The target is a mean nearest-neighbour distance of 2.45 Å, within 0.02 Å, among 14 crystals of four elements. We evaluate the candidates singly with PBEsol in Quantum ESPRESSO. We start from the mean atomic mass, which the table gives for each candidate.

| candidate | structure | mean atomic mass (u) |
|---|---|---|
| PdPtSiGe | Pm | 100.55 |
| AlNi4CuSe8 | F-43m | 68.36 |
| Al2CuAsSe2 | I-4m2 | 58.40 |
| Zr2SnPb3O9 | Cm | 71.12 |
| ScAgPt3O8 | R3m | 66.62 |
| V3Ag2TeS6 | P-62m | 57.38 |
| Na2SrGeS4 | I-42m | 41.81 |
| BaCa2Ti3O9 | Cmmm | 33.67 |
| Y2Hf3PC4 | R3m | 79.23 |
| Li2NbCuO4 | P-6m2 | 29.29 |
| ZnCdSi2O6 | Cm | 33.00 |
| Ti3TaNbRu5 | Pm | 92.28 |
| BaCo2CN | Fmmm | 56.24 |
| Mn3Ni2AgP3 | Amm2 | 53.67 |

The choice follows a trend in earlier results for crystals of four elements: a higher mean atomic mass usually comes with a larger mean nearest-neighbour distance.

For Li2NbCuO4, the first candidate, we obtain a mean nearest-neighbour distance of 1.96 Å. Too low. The next candidate, Zr2SnPb3O9, has a higher mean atomic mass (71.12 u) and yields 2.11 Å. The value falls short, so we move to PdPtSiGe, with a higher mean atomic mass of 100.55 u. It returns 2.44 Å. This crystal is the one the search looks for, so it ends here.